Calculations with PBEsol in ABINIT are used to find which of 10 crystals that contain lanthanum has a band gap of 4.175 eV to within 0.200 eV, treating one candidate at a time. Values of the formation energy from earlier calculations are available for all candidates and are collected below.

\begin{tabular}{lrr}
\hline
candidate & structure & formation energy (eV/atom) \\
\hline
La2MoO6 & P-31m & -2.6564 \\
La2LuAlO6 & C2/m & -3.4330 \\
LaCrGe3 & P6\_3/mmc & -0.5056 \\
LaMg3 & Fm-3m & -0.1281 \\
LaAl2Ag & P4/nmm & -0.2239 \\
LaLuO3 & P-3m1 & -3.4524 \\
LaScAl2O6 & Imm2 & -3.3215 \\
LaP & rock salt & -1.5597 \\
LaLuO3 & P3m1 & -3.4760 \\
LaNiBN & P4/nmm & -1.0470 \\
\hline
\end{tabular}

Earlier results for crystals that contain lanthanum show that those with a higher formation energy mostly have a smaller band gap. This guides the choice of candidates. The search starts with LaP, for which the calculation gives 0.000 eV. Since the value falls short of the target, the next candidate should have a lower formation energy. The calculation for LaLuO3 (P3m1), whose formation energy is -3.4760 eV/atom, gives 4.036 eV. This crystal is therefore the one sought, and the search ends here.